The task was to set the biaxial strain in the (111) plane so that Ti3Ir (Pm-3n) had a density of states near the Fermi level of 1.264 states/eV per atom, within 0.008 states/eV per atom. Calculations with PBE in VASP answered it. The answer had to come from runs at -3, -2, -1 and 0 %. Those were the only settings allowed.

We started at −3 %. The result was 1.237 states/eV per atom.

The first run had used the setting at one end of the range. Its result was too low. Only settings on one side were left. The next was −2 %. It gave 1.261 states/eV per atom.

This lay within the tolerance of the target, so we stopped.